To determine the share of Al replaced by Sn that gives Al5GaN6 (Cm) a maximum gap near the Fermi level of 2.3 eV (within 0.2 eV), I performed calculations with LDA in VASP 6.6.1. The available data are limited to the settings 0, 6.67, 10 and 20 %.

The run at 20 %, with which I began, gives 2.0 eV. I began at one end of the range of settings, and the result there was too low. All remaining candidates lie on the opposite side, so the second run uses 10 %. It gives 2.8 eV. The closest I can get is 20 %, which gives 2.0 eV. The target of 2.3 eV lies between the results for 10 % and 20 %, neighbouring settings with no other available setting between them, and neither is within the tolerance. Joining the two results by a straight line, I find the target at about 16.2 %.